**Screening films that contain niobium by work function**

Which of these 8 films that contain niobium reaches a work function of 4.063 eV, within 0.070 eV? We find out by running PBEsol in Quantum ESPRESSO on one candidate after another. For reference, these are the mean nearest-neighbour distances of the candidates from earlier calculations.

<table>
<tr><th>candidate</th><th>crystal structure</th><th>film</th><th>mean nearest-neighbour distance (Å)</th></tr>
<tr><td>TaNbAsP(100)</td><td>Imm2</td><td>5.0 Å</td><td>2.474</td></tr>
<tr><td>ZrNbC2(11-20)</td><td>R-3m</td><td>4.8 Å</td><td>2.182</td></tr>
<tr><td>NbCu(11-20)</td><td>NiAs type</td><td>8.0 Å</td><td>2.391</td></tr>
<tr><td>TiNb2CN2(010)</td><td>Imm2</td><td>6.5 Å</td><td>2.096</td></tr>
<tr><td>ZrTiNbN3(010)</td><td>Imm2</td><td>4.4 Å</td><td>2.140</td></tr>
<tr><td>NbV2Si6(001)</td><td>C222</td><td>12.8 Å</td><td>2.482</td></tr>
<tr><td>NbSi2(0001)</td><td>P6_422</td><td>11.0 Å</td><td>2.572</td></tr>
<tr><td>KLaNb2O6(100)</td><td>I-42m</td><td>11.3 Å</td><td>2.082</td></tr>
</table>

Among films that contain niobium, a larger mean nearest-neighbour distance mostly goes with a larger work function, according to earlier results. That helps us pick the next candidate.

Starting with KLaNb2O6(100), we get 2.949 eV.

Below the target, so we choose NbCu(11-20), whose mean nearest-neighbour distance of 2.391 Å is larger, and obtain 4.742 eV.

Since the result is above the target, we pick ZrNbC2(11-20), with a smaller mean nearest-neighbour distance of 2.182 Å. Result: 3.725 eV.

Let's close this search. Our rule and the runs so far tell us the right crystal should sit between 2.182 Å and 2.391 Å in mean nearest-neighbour distance. There is no remaining candidate in that interval. Of everything we computed, ZrNbC2(11-20) came closest, with 3.725 eV.